Matching a target band gap within crystals that contain oxygen

Which of these 9 crystals that contain oxygen reaches a band gap of 4.103 eV (within 0.200 eV)? We check one candidate after another with MS2 calculations in GPAW 26.7.0. Before these calculations, all structures were relaxed with PBEsol.

Known mean atomic mass of the candidates:

```
candidate   structure  mean atomic mass (u)
InCuO2       P6_3/mmc                    53
MgGeO2             Pm                    32
Cu4SeSO2           P2                    50
Li3AlGa2O6       C2/m                    24
SrSnO3            R-3                    51
GeTeO4           Cmmm                    44
SiO2           P3_221                    20
LiAlO2           R-3m                    16
Ti3GeO8           R3m                    29
```

Among crystals that contain oxygen, a higher mean atomic mass has mostly gone together with a smaller band gap in earlier results, which helps guide the choice here.

The first candidate, SiO2, gives 6.252 eV. The result is above the target, so we move to a higher mean atomic mass and try MgGeO2, at 32 u. It gives 2.050 eV. A straight line through the last two results puts the target at a mean atomic mass of about 26 u. Of the candidates left, Li3AlGa2O6 comes nearest (24 u), and it gives 4.850 eV. Drawing a straight line through the last two points, the target should be near a mean atomic mass of 26 u. We take Ti3GeO8 (29 u), the nearest one left, and get 4.004 eV. The result falls inside the tolerance, so this crystal is the one we were after.